Selecting crystals that contain indium by their transverse speed of sound

The aim was to find which of 11 crystals that contain indium has a transverse speed of sound of 3.138 km/s, within 0.060 km/s. Candidates were calculated one after another using PBEsol in VASP. The table below lists the mean nearest-neighbour distance of each candidate, taken from earlier calculations.

| candidate | structure | mean nearest-neighbour distance (Å) |
|---|---|---|
| Al2InPN2 | P3m1 | 2.046 |
| GaInTl2Se4 | I-42m | 2.683 |
| AlIn2As3 | I-4m2 | 2.553 |
| AlIn3Sb4 | P-43m | 2.738 |
| Ti3InN | Pm-3m | 2.247 |
| NaInF4 | R-3m | 2.180 |
| AlInO3 | R-3c | 1.943 |
| In3AsP2 | Imm2 | 2.559 |
| ZnIn2Se3S | Cm | 2.436 |
| MgIn2O4 | spinel | 2.074 |
| AlGa2InSb4 | P-42m | 2.681 |

The search is guided by a trend seen in earlier results for crystals that contain indium. In these, a larger mean nearest-neighbour distance is mostly accompanied by a lower transverse speed of sound. The first candidate was Ti3InN, with a transverse speed of sound of 2.314 km/s. With the result below the target, we turned to AlInO3, whose mean nearest-neighbour distance of 1.943 Å is smaller. It yielded 3.474 km/s. A linear estimate based on the last two results points to a mean nearest-neighbour distance of about 2.031 Å. The next candidate was therefore Al2InPN2, at 2.046 Å, which gave 3.470 km/s. To lower the result, the next candidate needed a larger mean nearest-neighbour distance. NaInF4, with 2.180 Å, gave 2.413 km/s. The last two results define a straight line that reaches the target at a mean nearest-neighbour distance of about 2.088 Å. The nearest remaining candidate, MgIn2O4 with 2.074 Å, gave 3.176 km/s. It is therefore the crystal that was looked for. The search required five runs.